Of 10 crystals that contain yttrium, one is sought whose effective hole mass comes to 0.419 mₑ, within 0.040 mₑ. Each candidate is calculated in turn with PBE in FLEUR. All structures come from an earlier relaxation with PBEsol. Earlier calculations give the band gap of each candidate:

```
candidate          band gap (eV)
YAlO3 (P6_3/mmc)            3.73
Y2ScGaN4 (R-3m)             0.58
YAl2InN4 (P2/m)             1.47
Y2ScInN4 (P2/m)             0.79
YAlGa2N4 (Pm)               1.36
Y6ScGaN8 (P2/m)             0.32
Y2InN3 (C2/m)               1.58
YGaP2 (P3m1)                0.80
YClO (P4/nmm)               4.99
Y2ScAlO6 (P4/mmm)           2.44
```

For crystals that contain yttrium, earlier results link a larger band gap to a larger effective hole mass in most cases. The choice of the next candidate follows this trend.

The first candidate is Y2ScGaN4, with an effective hole mass of 0.566 mₑ. Too high, so the search moves to a smaller band gap. The choice is Y6ScGaN8, with 0.32 eV, which gives 0.380 mₑ. Its result meets the target of 0.419 mₑ within the tolerance, and the search among the crystals ends.